The aim is to determine the share of Cs replaced by Rb for which Cs4Au7Sn2 (R-3m) attains a formation energy of -0.324 eV/atom, within a tolerance of 0.002 eV/atom. The calculations are carried out in GPAW 26.7.0 with PBEsol. Calculations are available only at the following settings: 0, 25, 50, 75 and 100 %.

Starting at 100 %, the value obtained is -0.294 eV/atom. At the extreme setting used first, the value was too high. This leaves only the settings on one side to be tried. The run at 50 % gives -0.313 eV/atom. From the last two runs, a linear estimate puts the target at about 21 %. Of the settings available, 25 % lies closest, and there the result is -0.323 eV/atom. This lies within the tolerance around the target of -0.324 eV/atom, and the search ends after three runs.